I want to find, among 9 crystals of four elements, one with a maximum zone-centre phonon frequency without LO shift of 289.3 cm⁻¹, within 20.0 cm⁻¹. I compute the candidates one after another with PBE in SIESTA.

For each candidate the mean nearest-neighbour distance is available from earlier calculations and is listed here.

```
candidate           mean nearest-neighbour distance (Å)
NiPdTeSe (P3m1)                                    2.64
LiAuSi2B2 (P-3m1)                                  2.25
La2MgAu2Sn (P3m1)                                  2.96
La4SeSO4 (P2/m)                                    2.56
CaMn2AsP (P3m1)                                    2.50
MgScGaC2 (P-4m2)                                   2.28
Sr2Ca2Sb2O (Imm2)                                  2.79
Cs2RbBiF6 (Fm-3m)                                  2.58
Sr2NbBiO6 (P4/mmm)                                 2.25
```

I guide the choice by a trend seen in earlier results for crystals of four elements: those with a larger mean nearest-neighbour distance mostly have a lower maximum zone-centre phonon frequency without LO shift.

Run 1: Cs2RbBiF6, with a maximum zone-centre phonon frequency without LO shift of 453.4 cm⁻¹. Since the result exceeds the target, I choose Sr2Ca2Sb2O, with a larger mean nearest-neighbour distance of 2.79 Å. It yields 345.0 cm⁻¹. The linear estimate points to a mean nearest-neighbour distance of about 2.90 Å. I take La2MgAu2Sn, whose mean nearest-neighbour distance of 2.96 Å is nearest among the remaining ones, and get 233.9 cm⁻¹. I stopped the search after three runs. The results and the search rule point to a mean nearest-neighbour distance between 2.79 Å and 2.96 Å for a crystal with a value near 289.3 cm⁻¹, yet no candidate I have not yet computed lies in this interval. Of the crystals computed, La2MgAu2Sn came closest, with 233.9 cm⁻¹.